Which of 10 crystals of space group P-6m2 has a formation energy of -1.247 eV/atom, within a tolerance of 0.060 eV/atom? To answer this, the formation energy of individual candidates is calculated in turn with PBEsol in GPAW. The following table lists the mean nearest-neighbour distance of the candidates, taken from earlier calculations.

```
candidate  mean nearest-neighbour distance (Å)
Ta2VN3                                  2.1537
RbKBa6                                  4.3678
Ti6VSiC4                                2.2010
ZrHf3N4                                 2.2567
InAu9Sn2                                2.7702
Fe2CoPt                                 2.5062
Ti2SiC                                  2.2810
Mg4As2Se                                2.5398
ZrHfWC                                  2.3954
Ru4GeSn                                 2.5378
```

Among crystals of space group P-6m2, a larger mean nearest-neighbour distance has generally been found to accompany a higher formation energy in earlier results. The selection of candidates is guided accordingly. As the first candidate, Mg4As2Se is calculated, yielding a formation energy of -0.577 eV/atom. This value is too high, so a crystal with a smaller mean nearest-neighbour distance is considered next: Ti6VSiC4, whose mean nearest-neighbour distance is 2.2010 Å. It gives -0.723 eV/atom. To lower the result, a candidate with a smaller mean nearest-neighbour distance is selected, namely Ta2VN3 (2.1537 Å). It yields -1.282 eV/atom. With this result, the crystal sought has been found, the target of -1.247 eV/atom having been met after three runs.